Exercise: at which strain along [010] under uniaxial stress does the uniaxial stress of RuAs2 (Pnnm) reach 2.42 GPa, within 0.20 GPa? We answer this with SevenNet-l3i5 calculations in SevenNet. Consider only -1.5, -0.75, +0.75 and +1.5 %, since runs at any other setting are not possible here.

We begin at +0.75 % and obtain 1.17 GPa. With the value too low, the next setting is chosen on the side indicated by the fact that more stretching needs more tensile stress. This is +1.5 %, and the result is 2.36 GPa. This lies within the tolerance, and the search ends.